The search covers 11 crystals that contain lutetium, with a target elastic constant C44 of 79.51 GPa and a tolerance of 4.00 GPa. The elastic constant C44 of one candidate at a time is calculated with PBEsol in VASP 6.6.1.

Previously calculated values of mean nearest-neighbour distance are as follows.

```
candidate            mean nearest-neighbour distance (Å)
LuInPd2 (Heusler)                                   2.87
LuBi2ClO4 (P4/mmm)                                  2.37
CsLuCl4 (R-3m)                                      2.77
LuScAl2O6 (P-3m1)                                   1.92
LuMg3 (Cu3Au type)                                  3.23
LuNi2B2C (I4/mmm)                                   1.83
LuRh2 (cubic Laves)                                 2.76
LuInN2 (I4_1/amd)                                   2.31
LuTeF (R-3m)                                        2.64
LuTl3 (Cu3Au type)                                  3.28
LuScInN3 (I4mm)                                     2.27
```

The choice of candidates follows a trend seen in earlier results for crystals that contain lutetium, where a larger mean nearest-neighbour distance mostly goes with a lower elastic constant C44. For LuScAl2O6, the first candidate, the elastic constant C44 comes out as 135.46 GPa. With the result too high, the search turns to a larger mean nearest-neighbour distance. LuTeF, with 2.64 Å, gives 17.01 GPa. The linear estimate from the last two results is a mean nearest-neighbour distance of about 2.26 Å. LuScInN3, with 2.27 Å, is the nearest remaining candidate. Its result is 127.75 GPa. From a straight line through the last two results, the target corresponds to a mean nearest-neighbour distance of about 2.43 Å. The nearest candidate left is LuBi2ClO4, with 2.37 Å. It gives 25.05 GPa. A linear estimate based on the last two results points to a mean nearest-neighbour distance of about 2.32 Å, and LuInN2, the nearest remaining candidate at 2.31 Å, yields 123.98 GPa. Outcome of the screening: no match. Expected range of mean nearest-neighbour distance, from the results and the search rule: 2.31 Å to 2.37 Å. Untried candidates in that range: none. Closest computed value: 123.98 GPa, for LuInN2.